Which of 13 crystals that contain tellurium has a volume per atom of 23.380 Å³, within 0.500 Å³? We calculated the volume per atom for one candidate at a time with PBEsol in VASP 6.6.1. The candidates with their known mean atomic mass:

| candidate | mean atomic mass (u) |
|---|---|
| Ge4Te3S (Pm) | 88 |
| Hg4TeSeS2 (Fmm2) | 134 |
| MgGeTeSe (P4/mmm) | 76 |
| Zn5Te2Se2S (R3m) | 77 |
| AlAgTe2 (P-4m2) | 98 |
| BeCd4Te5 (R3m) | 110 |
| Mg2Zn2Te3Se (Fmm2) | 80 |
| Cd4TeSe3 (P-43m) | 102 |
| Ga2Ag2Te3Se (Fmm2) | 102 |
| Mg2Pb2Te3Se (Fmm2) | 116 |
| ZrTe2 (Fd-3m) | 115 |
| RbAg2SbTe4 (I-42m) | 117 |
| Sn5PbTeSe2S3 (Cm) | 99 |

Earlier results for crystals that contain tellurium suggest that the volume per atom is mostly larger where the mean atomic mass is higher, and the search uses this as a guide.

We began with Sn5PbTeSe2S3, which gives 26.028 Å³.

The value is too high, so the next candidate, Ge4Te3S, has a lower mean atomic mass (88 u). It yields 24.758 Å³.

From the last two runs, a linear estimate points to a mean atomic mass of about 76 u. MgGeTeSe, with 76 u, is closest among the rest and yields 23.400 Å³.

This is the crystal sought, so the search ends here.